### Finding the biaxial strain in the (11-20) plane that gives Al3InP4 (P3m1) a target band gap

For Al3InP4 (P3m1), the band gap should come to 1.38 eV, within 0.02 eV. Calculations with PBE in GPAW determine the biaxial strain in the (11-20) plane needed. Calculations are available only at the following settings: 0, +1, +2 and +3 %.

At 0 %, the result is 1.50 eV.

Starting at an extreme setting gave a value above the target. The remaining candidates therefore all lie on one side, and +1 % is tried next. The result is 1.39 eV.

The search is complete, since the result now meets the target of 1.38 eV within the tolerance. It used two runs.